## Search across crystals of space group P6/mmm for a given density

The aim is to find, among 11 crystals of space group P6/mmm, one with a density of 3.60 g/cm³ within 0.10 g/cm³. Candidates are calculated one by one using PBE in VASP. Below, the candidates are listed together with their mean atomic mass, which is known beforehand.

\begin{tabular}{lr}
\hline
candidate & mean atomic mass (u) \\
\hline
InSbO2 & 67.14 \\
Na2Ta & 75.64 \\
RbV2 & 62.45 \\
Al3BiO & 61.19 \\
BaAgF3 & 60.44 \\
KBe2 & 19.04 \\
GeSbTe3 & 115.44 \\
LaLu2N3 & 88.48 \\
BeSn2S3 & 57.10 \\
ScSb2P3 & 63.57 \\
TaBe3Se5 & 66.98 \\
\hline
\end{tabular}

The choice of candidate is guided by earlier results for crystals of space group P6/mmm: in these, the mean atomic mass and density mostly rise together, so a higher mean atomic mass points to a higher density. The calculation for InSbO2, the first candidate, yields a density of 5.42 g/cm³. Too high. The next choice is BeSn2S3, whose mean atomic mass of 57.10 u is lower, and it yields 3.60 g/cm³. This crystal meets the target of 3.60 g/cm³, which concludes the search after two runs.